Search for a target minimum direct gap in a set of crystals that contain selenium

This brief records a search among 9 crystals that contain selenium for a minimum direct gap of 1.365 eV (tolerance 0.060 eV). Each candidate is calculated in turn with VASP 6.6.1 at the G0W0@r2SCAN level. All calculations start from geometries previously relaxed with HSE06+D3. The table below gives the known mean atomic mass for every candidate.

```
candidate    structure  mean atomic mass (u)
In2TeSe          P-6m2                 109.1
W2TeSe2S          P3m1                 114.2
Ga2TeSe          P-6m2                  86.5
Ga8Se5S3          P3m1                  65.6
AlIn2Se3            P1                  82.3
Bi3SbTe4Se2         Pm                 141.7
In2TeSe          P-3m1                 109.1
Mo4Se7S            R3m                  80.7
GaSe               R3m                  74.3
```

Previous calculations on crystals that contain selenium show that a smaller minimum direct gap is mostly found together with a higher mean atomic mass. The next candidate is chosen with this in mind. For the first candidate, In2TeSe (P-6m2), the minimum direct gap comes out as 0.905 eV. Since the value falls short of the target, the next candidate has a lower mean atomic mass. This is Ga2TeSe (86.5 u), which yields 1.349 eV. Since the value is sufficiently close to the target of 1.365 eV, this is the crystal that was being looked for. The search required two runs.